Looking through crystals of four elements for a crystal with a given effective electron mass

The task is to find, among 9 crystals of four elements, a crystal with an effective electron mass of 0.09 mₑ, within 0.02 mₑ. Each candidate is calculated in turn with PBEsol in Quantum ESPRESSO. From earlier calculations we already know the minimum direct gap of each candidate:

| candidate | minimum direct gap (eV) |
|---|---|
| CsLiTa2O6 (Fm-3m) | 2.1 |
| Zn3TeSeS (P3m1) | 0.3 |
| BaSrBrN (R3m) | 1.5 |
| MgZnCdO3 (Cm) | 0.8 |
| Ba2LaTaO6 (R-3) | 3.9 |
| Al3In2As3P2 (Imm2) | 1.2 |
| Mg2Zn4Te3Se3 (P3m1) | 0.6 |
| KAlSiO4 (P31c) | 4.6 |
| ZrTiSn2O6 (Pmm2) | 1.5 |

Earlier results give us a hint for crystals of four elements. Those whose minimum direct gap is larger mostly have an effective electron mass that is larger, so we pick candidates with that in mind.

For ZrTiSn2O6, the first candidate, we obtain 0.32 mₑ. Too high. We move to Zn3TeSeS, whose minimum direct gap is smaller at 0.3 eV, and get 0.10 mₑ. With this result within the tolerance, we have found our crystal after two runs in total.